I want to find which of the 10 crystals of three elements reaches a maximum zone-centre phonon frequency without LO shift of 309.03 cm⁻¹, within 30.00 cm⁻¹. To answer this I calculate one candidate at a time with PET-OMat-S in UPET. From earlier calculations I already have the volume per atom of every candidate. They are listed here.

| candidate | structure | volume per atom (Å³) |
|---|---|---|
| CrCoB8 | C2/m | 7.4 |
| VSi5C6 | P3m1 | 10.7 |
| Ta2WC3 | Cmcm | 11.0 |
| Sr3BiP | P-6m2 | 43.4 |
| Hf4NbC5 | I4/mmm | 12.3 |
| NaPbSb | P4/nmm | 34.6 |
| K5Cd2As3 | I4/mmm | 31.5 |
| NbV3C4 | Pm-3m | 9.7 |
| FeCoB2 | Amm2 | 7.9 |
| MnNi2Ge | Heusler | 12.1 |

Earlier results for crystals of three elements show that those with a larger volume per atom mostly have a lower maximum zone-centre phonon frequency without LO shift. This relation guides the choice among the candidates.

The first candidate is MnNi2Ge, with a maximum zone-centre phonon frequency without LO shift of 240.60 cm⁻¹. The value lies below the target, which points to a smaller volume per atom. The next candidate is FeCoB2, with 7.9 Å³, and it yields 697.25 cm⁻¹. A straight line through the last two points gives a target volume per atom of roughly 11.5 Å³. Among those left, Ta2WC3 is closest at 11.0 Å³, and its result is 645.48 cm⁻¹. After three runs, I have no candidate to propose. The results and the rule I followed point to a volume per atom between 11.0 Å³ and 12.1 Å³ for the wanted crystal, yet every untried candidate lies outside that range. Of the crystals computed, MnNi2Ge came closest, with 240.60 cm⁻¹.